The goal is a crystal with an ionisation energy of 5.291 eV, within 0.020 eV, from among 9 films with (11-20) faces that contain arsenic. Each candidate is computed separately using r2SCAN in VASP. Earlier calculations provide the following band gap for the candidates.

```
candidate            crystal structure    film  band gap (eV)
Ga2InSbAs2(11-20)                 P3m1   6.4 Å          0.553
InAs(11-20)                   wurtzite   4.3 Å          2.078
Al2GaIn2As5(11-20)                 R3m   8.3 Å          1.475
RbAsF6(11-20)                      R-3  11.4 Å          6.440
Ga2In3Sb2As3(11-20)                R3m   8.6 Å          1.099
Ga2In3As3P2(11-20)                 R3m   4.1 Å          1.969
AlGa4As5(11-20)                    R3m   8.1 Å          1.329
AlGaSbAs(11-20)                   P3m1   6.3 Å          0.687
Al4SbAsP2(11-20)                   R3m  10.1 Å          0.702
```

For films with (11-20) faces that contain arsenic, earlier results indicate that the ionisation energy is mostly higher where the band gap is larger. This serves as a guide.

1. For the first candidate, Ga2In3As3P2(11-20), the calculated ionisation energy is 5.520 eV.
2. The result exceeds the target. The next candidate should have a smaller band gap, and Al2GaIn2As5(11-20), at 1.475 eV, is chosen. It yields 5.376 eV.
3. A linear estimate places the target at a band gap of about 1.183 eV. Among those not yet calculated, Ga2In3Sb2As3(11-20) comes closest with 1.099 eV. It yields 4.981 eV.
4. The last two results, taken on a straight line, point to a band gap near 1.394 eV. The next candidate is therefore AlGa4As5(11-20), at 1.329 eV, which gives 5.300 eV.

The search is complete. This crystal is the one that was looked for.